The target is a density of 4.2 g/cm³, within 0.2 g/cm³. There are 10 crystals of space group Cmcm to choose from. Each is calculated in turn with MACE-MPA-0+D3(BJ) in MACE 0.3.16. All candidates have a known mean atomic mass. The table gives these values.

```
candidate   mean atomic mass (u)
CuBiCl2O                    71.9
CaIrS2O                     62.5
AgAuS                      112.3
SrAgPO4                     41.5
CaLi2Nb2O7                  29.3
KH2ClO                      18.5
LiTaO3                      47.2
CsAuO                      115.3
NaH2ClO                     15.3
LiH2ClO                     12.1
```

We choose candidates using a trend in earlier results for crystals of space group Cmcm. In these, the density is mostly higher when the mean atomic mass is higher. The first candidate is NaH2ClO. Its density comes out at 1.8 g/cm³. Since the value is too low, we move to a higher mean atomic mass. The candidate is LiTaO3 (47.2 u), which gives 5.5 g/cm³. The last two results, on a straight line, put the target near 36.0 u in mean atomic mass. The nearest remaining candidate, SrAgPO4 (41.5 u), gives 4.8 g/cm³. Since the value is too high, we move to a lower mean atomic mass. The candidate is CaLi2Nb2O7 (29.3 u), which gives 4.1 g/cm³. The value fits the target within the tolerance. The search ends after four runs.